At which strain along [001] under uniaxial stress does SiO2 (Fd-3m) reach a transverse strain of -0.972 %, within 0.100 %? We determine this by PBE calculations with Quantum ESPRESSO. For this question, only the settings -2.4, -1.2, +1.2 and +2.4 % are open to us in the runs.

We begin with +1.2 %, which yields -0.490 %. Known from physics: a crystal that is stretched in one direction usually shrinks across it. With the current value too high, the search moves to +2.4 % and obtains -0.975 %. Since this value is within the tolerance, we stop here, after two runs.